The runs below search 8 crystals of space group P4/mmm for one whose density is 6.4 g/cm³, allowing 0.2 g/cm³ either way. Each run covers one candidate and uses PBE in GPAW 26.7.0. The following table shows the mean atomic mass of all candidates, known in advance.

\begin{tabular}{lr}
\hline
candidate & mean atomic mass (u) \\
\hline
NiRuGe2 & 76.3 \\
SrPdO2 & 56.5 \\
Ba2ZrPbO6 & 66.9 \\
Ba2HfReO6 & 73.5 \\
Cs2LiAlI6 & 106.1 \\
MgPd & 65.4 \\
CuRh & 83.2 \\
InAu6Sn & 176.9 \\
\hline
\end{tabular}

The choice of candidates is guided by earlier results for crystals of space group P4/mmm. In these, a higher mean atomic mass has mostly come with a higher density. InAu6Sn is calculated first, with a result of 15.1 g/cm³. The last result is too high, so a crystal with a lower mean atomic mass is next: Ba2HfReO6, whose mean atomic mass is 73.5 u. It gives 8.7 g/cm³. That is above the target. The next candidate therefore has a lower mean atomic mass: SrPdO2, at 56.5 u, which gives 6.4 g/cm³. This crystal fits the search, and no further candidates are needed.